## Which of the crystals of space group Pm-3m has the desired elastic constant C12?

Our goal is an elastic constant C12 of 87.5 GPa, within 4.0 GPa, and the candidates are 12 crystals of space group Pm-3m. Each is calculated separately with PBEsol using VASP.

The mean nearest-neighbour distance of every candidate is already known from earlier calculations, as the following table shows.

```
candidate,mean nearest-neighbour distance (Å)
LuB6,1.81
Mg3CuO4,2.10
Ag3IO,2.46
Zr4C3N,2.32
Sc3MoN,2.35
YAg3B,2.39
Mg3PCl3,2.59
TaV3C4,2.11
LaRh3B,2.29
LuRh3B,2.23
Li3SbTe4,2.94
ScIn3N4,2.31
```

Among crystals of space group Pm-3m, a larger mean nearest-neighbour distance has mostly gone together with a lower elastic constant C12 in earlier results, and the search uses this to decide which candidate to try.

The search begins with LaRh3B, which yields 116.3 GPa. Since the value lies above the target, we turn to a crystal with a larger mean nearest-neighbour distance, namely Ag3IO with 2.46 Å, and obtain 73.0 GPa. A straight line through the last two results puts the target at a mean nearest-neighbour distance of about 2.40 Å. Of the candidates left, YAg3B comes nearest, at 2.39 Å, and it gives 60.2 GPa. With YAg3B, the value moved away from the target rather than toward it. This shows that the mean nearest-neighbour distance is not the only factor, and the search goes on. Because the last value is too low, the next candidate should have a smaller mean nearest-neighbour distance. Zr4C3N, at 2.32 Å, is chosen and yields 105.8 GPa. A linear estimate from the last two results places the target at a mean nearest-neighbour distance of roughly 2.35 Å. Among those left, Sc3MoN, with 2.35 Å, is nearest, and its result is 87.4 GPa. With that, the search is over, since this crystal matches the target within the tolerance after five runs.